Problem: among 9 crystals that contain tin, find one with a maximum zone-centre phonon frequency without LO shift within 30.00 cm⁻¹ of 368.82 cm⁻¹. Method: r2SCAN, in the unnamed plane-wave code, calculating one candidate after another.

Earlier calculations give the volume per atom of each candidate, listed in the table below.

| candidate | structure | volume per atom (Å³) |
|---|---|---|
| Ba4Zr3SnO12 | P4/mmm | 14.68 |
| Ge5SnN8 | R-3m | 10.46 |
| AgSn3 | P-3m1 | 24.71 |
| Ba3Sn2O7 | I4/mmm | 15.47 |
| SrCdSn2P4 | I-4 | 28.05 |
| BaSn3 | Cu3Au type | 30.66 |
| CdSnO3 | R-3 | 13.00 |
| Si2SnCO8 | Cmmm | 8.80 |
| Mg2GeSnS6 | R3 | 20.05 |

For crystals that contain tin, earlier results suggest that the maximum zone-centre phonon frequency without LO shift tends to be lower when the volume per atom is larger. We let this guide the search.

For the first candidate, Ge5SnN8, we obtain a maximum zone-centre phonon frequency without LO shift of 828.08 cm⁻¹. Too high. We therefore choose Mg2GeSnS6, whose volume per atom is larger (20.05 Å³), and find 361.22 cm⁻¹. The result fits the target of 368.82 cm⁻¹, so this is the crystal we wanted. In all, the search took two runs.